# Crystals of space group I4_1/amd that contain boron: a search on density

There are 8 crystals of space group I4_1/amd that contain boron to choose from. We want one whose density is 7.0 g/cm³, to within 0.3 g/cm³. The density is calculated for each candidate in turn, with MACE at the MACE-MPA-0 level.

For all candidates, the mean atomic mass is known in advance:

```
candidate  mean atomic mass (u)
NbBO4                        28
TaBO4                        43
WB                           97
NbBS4                        39
TaB2                         68
CrB                          31
FeB                          33
MoB                          53
```

For crystals of space group I4_1/amd that contain boron, earlier results link mean atomic mass and density. A higher mean atomic mass usually means a higher density. The choice follows that link.

Candidate 1 is CrB. It gives 6.3 g/cm³.

Since the value is too low, we look for a higher mean atomic mass. FeB has 33 u. It gives 7.1 g/cm³.

This crystal matches the target within the tolerance. The search is done.